# Picking a crystal with a set Young's modulus from crystals with the Heusler structure

The question is which of 8 crystals with the Heusler structure has a Young's modulus of 261.30 GPa, within 8.00 GPa. The Young's modulus is calculated with r2SCAN in the unnamed plane-wave code, one candidate at a time. For each candidate, the mean nearest-neighbour distance is available from earlier calculations:

```
candidate  mean nearest-neighbour distance (Å)
Zn2AgAu                                 2.7205
Ac2ZnGe                                 3.3756
Al2RhOs                                 2.5861
TiAlRu2                                 2.6209
Ti2VPt                                  2.7025
IrWGe2                                  2.6652
AlRu2Mo                                 2.6328
Ti2CrPt                                 2.6593
```

Among crystals with the Heusler structure, a larger mean nearest-neighbour distance mostly goes with a lower Young's modulus, at least in earlier results. That is a useful guide here.

First up is Ac2ZnGe, which gives 58.30 GPa. With the last result too low, Zn2AgAu follows (mean nearest-neighbour distance 2.7205 Å, which is smaller), and it gives 73.69 GPa. To bring the value up, Al2RhOs is next, as its mean nearest-neighbour distance is smaller (2.5861 Å). The result is 344.55 GPa. A straight line through the last two results puts the target at a mean nearest-neighbour distance of about 2.6274 Å. Of those left, AlRu2Mo comes nearest (2.6328 Å), and it gives 260.93 GPa. This crystal matches 261.30 GPa within tolerance, which ends the search.